Locating the biaxial strain in the (11-20) plane that yields a desired density for Al2GaInS6 (R3)

At which biaxial strain in the (11-20) plane does the density of Al2GaInS6 (R3) reach 3.73 g/cm³, within 0.01 g/cm³? We answer this with PET-MAD-S 1.6+D3(BJ) calculations in UPET 0.3.1. The accessible settings are restricted to 0, +1.2, +2.4 and +3.6 %.

A first calculation at 0 % returns 3.90 g/cm³.

The value obtained so far is too high. It is known that stretching a crystal usually lowers its density, so the search moves to +2.4 % and obtains 3.78 g/cm³.

A straight line through the last two runs reaches the target at about +3.4 %. The nearest available setting, +3.6 %, gives 3.73 g/cm³.

The result is close enough to the target of 3.73 g/cm³, so no further runs are needed.